Using Quantum ESPRESSO and PBEsol, we search for the thickness of a film with (110) faces at which AlP (zinc blende) reaches a surface energy of 1.001 J/m² within 0.001 J/m². Calculations are available only at the following settings: 3.9, 7.7, 11.6 and 15.5 Å.

A first calculation at 15.5 Å returns 1.003 J/m².

Here the first result is too high, and it came from an extreme setting. That leaves settings on one side only. Taking 7.7 Å next, we obtain 0.990 J/m².

With the target between the values for 7.7 Å and 15.5 Å, we choose 11.6 Å in between and find 1.001 J/m².

That value lies close enough to the target of 1.001 J/m², and the search stops after three runs.